The shear strain between [010] and [001] is sought at which GaIn2BP4 (Pm) has a mean nearest-neighbour distance of 2.2228 Å, within 0.0008 Å, using calculations with PBE in the unnamed code. No settings other than 0, +1.5, +3 and +4.5 % were accessible to the calculations.

The search starts at 0 %, which gives 2.2395 Å. The first run, at the extreme end of the available settings, gives a value above the target, so only the settings on one side remain. The next is +3 %, which gives 2.2281 Å. A linear estimate from the last two runs puts the target near +4.4 %. The closest setting available is +4.5 %, which gives 2.2227 Å. With this value inside the tolerance, no further runs are needed.

In order of execution, the runs are as follows.

| strain (%) | mean nearest-neighbour distance (Å) |
|---|---|
| 0 | 2.2395 |
| 3 | 2.2281 |
| 4.5 | 2.2227 |